Search over pressure for a target lattice parameter c in PdIr3SiGe (Pmma)

At which pressure does the lattice parameter c of PdIr3SiGe (Pmma) reach 7.9826 Å, within 0.0100 Å? Calculations with PET-OMAD-S in UPET answer this. Runs are possible only at 0, 3, 6, 9 and 12 GPa.

Starting at 0 GPa yields 8.0470 Å.

It is known that pressure usually shortens the lattice parameters. With the current value too high, that points to 3 GPa, and the run there gives 7.9881 Å. The target of 7.9826 Å is met within the tolerance, and the search is complete after two runs.